One at a time, 8 crystals that contain silver are calculated with r2SCAN in VASP 6.6.1 until one has a band gap of 2.2 eV, within 0.1 eV.

Known values of volume per atom from earlier calculations:

```
candidate  structure  volume per atom (Å³)
ZnAg2SiS4        I-4                20.729
AlAgTeS           P1                25.606
NaAgS         I4/mmm                27.492
Sc2Ag2Sn      P4/mbm                20.637
TaAgN2          R-3m                13.470
Ag5Pb2O6       P-31m                15.293
Ag3BiS3          R3c                22.781
CaAg2S2        P-3m1                20.742
```

The choice is guided by earlier results for crystals that contain silver: where the volume per atom is larger, the band gap is mostly larger as well.

For CaAg2S2, the first candidate, the band gap is 1.3 eV. Too low. Moving to a larger volume per atom, the next candidate is NaAgS (27.492 Å³), which yields 2.2 eV. This is the crystal that was looked for, and the search ends.